Which value of the biaxial strain in the (001) plane gives AlGaO3 (C2/m) the wanted effective hole mass

This section finds the biaxial strain in the (001) plane that gives AlGaO3 (C2/m) an effective hole mass of 3.4 mₑ, within 0.1 mₑ. All runs used AM05 as implemented in SIESTA. The crystal structures had been relaxed beforehand with PBEsol. Only -3, -2, -1 and 0 % are available as settings for the runs.

The run at -3 % gives 2.4 mₑ.

The result of the first run was too low. That run used a setting at the end of the range, so only one side was left to search. With -2 %, the value was 2.9 mₑ.

The linear estimate is -1.0 %. The nearest setting we can use is -1 %. It gives 3.4 mₑ.

This meets the target within the tolerance. The search required three runs.